**Determination of the biaxial strain in the (010) plane that yields a prescribed strain normal to the plane in Ni3Mo (Pmmn)**

A sequence of runs with HSE06 in the unnamed plane-wave code is carried out to identify the biaxial strain in the (010) plane at which the strain normal to the plane of Ni3Mo (Pmmn) equals -1.6 % within 0.2 %. The settings considered here are restricted to -2.4, -1.2, +1.2 and +2.4 %.

The search is begun at +1.2 %, where -0.8 % is found.

It is known that a crystal that is stretched in a plane usually gets thinner across it. With the current value too high, the calculation was therefore repeated at +2.4 %, which yielded -1.6 %.

With this value, the target of -1.6 % is met within the tolerance, so the search was ended after two runs.